### A target longitudinal speed of sound among crystals of space group P3m1 that contain tin

One at a time, 11 crystals of space group P3m1 that contain tin are calculated with PET-MAD-S 1.6 in UPET 0.3.1 until one has a longitudinal speed of sound of 5.0 km/s, within 0.1 km/s.

Earlier calculations give the mean nearest-neighbour distance of each candidate, as listed below.

| candidate | mean nearest-neighbour distance (Å) |
|---|---|
| AgPdSnSb | 2.7462 |
| AuPdSnSb | 2.7609 |
| MgSnN2 | 2.0451 |
| SiSnPb | 2.6978 |
| CdSnPbTe3 | 3.1354 |
| InAuPtSn | 2.7454 |
| Ge2SnTe2Se | 2.8291 |
| CuPdSnSb | 2.6776 |
| Si7SnC8 | 1.8970 |
| Si2Ge2SnC | 2.1862 |
| Si2Ge3Sn | 2.4348 |

For crystals of space group P3m1 that contain tin, earlier results link a larger mean nearest-neighbour distance with a lower longitudinal speed of sound in most cases. That trend steers the choice of candidate.

Starting with Si2Ge2SnC, the result is 5.8 km/s.

Since the value is too high, Si2Ge3Sn is chosen for its larger mean nearest-neighbour distance of 2.4348 Å. Its result is 5.0 km/s.

That result meets the target of 5.0 km/s, and the search stops after two runs.